**The formation energy across crystals of space group P6/mmm that contain platinum: locating a target value**

Sequential PBEsol calculations in GPAW 26.7.0 are used to identify, among 9 crystals of space group P6/mmm that contain platinum, a crystal with a formation energy of −0.453 eV/atom within 0.010 eV/atom. From earlier calculations, the candidates have the following volumes per atom:

```
candidate  volume per atom (Å³)
NaLaPt10                 17.962
CaPt5                    17.849
ScPt5                    17.263
YPt5                     17.739
LaPt5                    18.299
NaPt3B                   14.607
AgPt3B                   14.347
LiPt3B                   14.123
SrPt5                    18.345
```

Among crystals of space group P6/mmm that contain platinum, previous calculations indicate that those with a larger volume per atom mostly have a lower formation energy, which is used to select the next candidate.

Initial candidate: YPt5, with −0.654 eV/atom. The last value lies below the target. Moving to a smaller volume per atom, NaPt3B (14.607 Å³) is calculated, and −0.402 eV/atom is obtained. The next candidate, ScPt5, has a larger volume per atom of 17.263 Å³, chosen because the last result was too high. Its result is −0.457 eV/atom. With this result, the crystal matching the target of −0.453 eV/atom is found.